# Selecting from crystals of space group Pm by mean nearest-neighbour distance

The task: find one of 10 crystals of space group Pm whose mean nearest-neighbour distance is 2.42 Å, within 0.04 Å. We calculate candidates one by one with PBE in VASP 6.6.1. The table gives the known mean atomic mass of each candidate.

\begin{tabular}{lr}
\hline
candidate & mean atomic mass (u) \\
\hline
Mg3In3Ge2 & 70.3 \\
Ti3WSi4 & 55.0 \\
BaSrTi2O6 & 41.7 \\
Ga3InN4 & 47.5 \\
Al4CoNiPt2 & 77.0 \\
TiNiIr2Si4 & 75.4 \\
Ga3In4BN8 & 49.5 \\
WSiGe & 94.9 \\
Fe3Co3AsP2 & 53.5 \\
NaScBi2Sb2 & 121.6 \\
\hline
\end{tabular}

Earlier data on crystals of space group Pm show a trend. Those with a higher mean atomic mass mostly also have a larger mean nearest-neighbour distance. We let this trend guide the search. The search begins with BaSrTi2O6, at a mean nearest-neighbour distance of 2.06 Å. This is too low. So we pick a crystal with a higher mean atomic mass: Mg3In3Ge2, with 70.3 u. It gives 2.88 Å. Fit a straight line to the last two results. The target sits at a mean atomic mass of about 54.3 u. Ti3WSi4, with 55.0 u, is the best match left and yields 2.47 Å. We draw a straight line through the last two points. It predicts the target near a mean atomic mass of 53.1 u. The closest remaining candidate is Fe3Co3AsP2 (53.5 u). Its result is 2.25 Å. Compare the remaining candidates with the range from 53.5 u to 55.0 u. The results so far and the search rule put the wanted mean atomic mass inside this range. No untried candidate lies inside it. The search therefore ends without a result. Of the crystals computed, Ti3WSi4 gives the closest value, 2.47 Å.